The task is to find, among 12 crystals that contain gallium, a crystal with a Young's modulus of 191.06 GPa to within 6.00 GPa. Each candidate is calculated in turn with PET-MAD-S 1.6 in UPET. Values of the mean nearest-neighbour distance from earlier calculations are available for all candidates and appear in the table that follows.

\begin{tabular}{lrr}
\hline
candidate & structure & mean nearest-neighbour distance (Å) \\
\hline
Ga2CuSbS2 & I-4m2 & 2.387 \\
Ga3InSb2N2 & R3m & 2.251 \\
VGaPb2O6 & P4/mmm & 2.052 \\
Ga5BAs2N4 & P3m1 & 1.943 \\
AlGa2Cd3Sb3Te3 & Cm & 2.709 \\
AlGa2AsN4 & Pm & 1.899 \\
AlGa4In3As8 & P3m1 & 2.486 \\
AlGaIn2Sb4 & Pmm2 & 2.717 \\
Sc2Ga & P6\_3/mmc & 2.867 \\
GaInAsN & Cm & 2.152 \\
Ga2SbAs & R3m & 2.509 \\
Al2GaAs2P & I-4m2 & 2.422 \\
\hline
\end{tabular}

The choice of candidates was guided by earlier results for crystals that contain gallium, in which a larger mean nearest-neighbour distance mostly came with a lower Young's modulus.

We begin with Ga2CuSbS2, which gives 83.15 GPa. To raise the result, we choose a crystal with a smaller mean nearest-neighbour distance, Ga5BAs2N4 at 1.943 Å, which gives 189.99 GPa. The search thus ends with this crystal as the one that was sought.